This section reports on a search for the strain along [100] under uniaxial stress at which TiReMo2S8 (Imm2) attains a volume per atom of 17.299 Å³, with a tolerance of 0.010 Å³. All runs use PBE+D3(BJ) in VASP. The runs are restricted to -0.5, 0, +0.5 and +1 %, and no other settings are available.

The initial run was made at 0 % and produced 17.265 Å³.

The value obtained so far is too low. Since stretching a crystal usually gives it more volume, the next run was made at +0.5 %, which gives 17.320 Å³. No setting was found. The settings 0 % and +0.5 % are neighbours, and their results enclose the target of 17.299 Å³, but each lies outside the tolerance. The result of +0.5 %, 17.320 Å³, is the closer one. By linear interpolation, the target corresponds to approximately +0.31 %.